Among 9 crystals that contain tantalum, the one with a density of states near the Fermi level of 0.328 states/eV per atom, within 0.020 states/eV per atom, is sought. The density of states near the Fermi level is calculated for one candidate at a time, with PBE in GPAW. Earlier calculations give the following values of volume per atom for the candidates.

| candidate | structure | volume per atom (Å³) |
|---|---|---|
| Ta2SiC | Pmm2 | 14.597 |
| Ta2NbSi4Ge2 | C2 | 15.270 |
| TaCoPtRu | P4mm | 14.595 |
| HfTaCN | P4/mmm | 11.518 |
| TaSiC2 | P6_3mc | 12.450 |
| TaIr3 | Cu3Au type | 15.061 |
| TaSi | rock salt | 17.134 |
| TaAl2Ni | Heusler | 14.787 |
| Ta2Nb2CN3 | P3m1 | 10.813 |

The choice is guided by earlier results for crystals that contain tantalum. In these, a larger volume per atom mostly went with a higher density of states near the Fermi level.

The first choice is TaAl2Ni, with a result of 0.851 states/eV per atom.

Too high a value is found. Next comes Ta2Nb2CN3, whose volume per atom is smaller, at 10.813 Å³. The result is 0.263 states/eV per atom.

The target is placed at a volume per atom of about 11.252 Å³ by a straight line. The nearest candidate left is HfTaCN, with 11.518 Å³. It gives 0.327 states/eV per atom.

This is the crystal that was looked for, and the search ends.